**Screening crystals of space group P3m1 by minimum optical phonon frequency**

Among 11 crystals of space group P3m1, one with a minimum optical phonon frequency of 53.51 cm⁻¹ is sought, within 2.00 cm⁻¹. The minimum optical phonon frequency comes from PET-MAD-S 1.6 runs in UPET, one candidate after the other. Each candidate's mean nearest-neighbour distance is already known from earlier calculations, as listed below.

| candidate | mean nearest-neighbour distance (Å) |
|---|---|
| AgAuPdSn2 | 2.765 |
| Zn8Se3S5 | 2.359 |
| VW3CN3 | 2.151 |
| Sc2AlGa3N6 | 2.121 |
| Ga2InAsN2 | 2.098 |
| Zn3Hg3Te5Se | 2.680 |
| NbGaN2 | 1.973 |
| ZrHf3Nb2N6 | 2.228 |
| Al2Ga4As3N3 | 2.092 |
| Ga2InB3N6 | 1.695 |
| In6SbAs3N2 | 2.414 |

Earlier results for crystals of space group P3m1 show that those with a larger mean nearest-neighbour distance mostly have a lower minimum optical phonon frequency. This guides the choice of candidate.

First: Zn3Hg3Te5Se. Result: 18.08 cm⁻¹.

Too low. Next comes Zn8Se3S5, with a smaller mean nearest-neighbour distance of 2.359 Å. Result: 28.90 cm⁻¹.

The last result is too low. A smaller mean nearest-neighbour distance points to Sc2AlGa3N6 (2.121 Å), which gives 86.09 cm⁻¹.

A straight line through the last two results puts the target at a mean nearest-neighbour distance of about 2.257 Å. ZrHf3Nb2N6 comes nearest among those left, at 2.228 Å, and gives 70.45 cm⁻¹.

The search ends here without a match. Going by the results so far and the search rule, the wanted crystal should have a mean nearest-neighbour distance between 2.228 Å and 2.359 Å. None of the untried candidates falls in that range. The closest result was that of ZrHf3Nb2N6, at 70.45 cm⁻¹.